The biaxial strain in the (0001) plane at which the volume per atom of TiMn2 (P6_3/mmc) reaches 12.488 Å³, within 0.010 Å³, was determined from PET-OMat-S calculations performed with UPET 0.3.1. Runs can be performed only at the settings -2.25, -1.5, -0.75 and 0 %, and no intermediate values are accessible.

A first run at 0 % gave 12.593 Å³. The value obtained so far was too high. Since stretching a crystal usually gives it more volume, the search moved to -1.5 %, which gave 12.394 Å³. A linear estimate from the previous two runs suggests -0.79 %. Accordingly, -0.75 % was chosen as the nearest available setting, yielding 12.492 Å³. The target is thus reached at -0.75 %, with 12.492 Å³, after three runs in total.

A complete list of the runs, given in the order of execution, is provided in the table below.

```
strain (%),volume per atom (Å³)
0,12.593
-1.5,12.394
-0.75,12.492
```